Using LDA in VASP, we look for the thickness of a film with (111) faces that gives Ni (fcc) a mean nearest-neighbour distance of 2.4125 Å, within 0.0006 Å. Calculations are available only at the following settings: 5.9, 9.9, 13.8 and 17.8 Å.

At 13.8 Å, the starting point, the result is 2.4106 Å. The result falls short of the target. One run cannot show the direction, so we try 5.9 Å as well and obtain 2.4004 Å. The step was in the wrong direction. A run on the other side, at 17.8 Å, gives 2.4128 Å. The target of 2.4125 Å is thus met within the tolerance, and the search ends.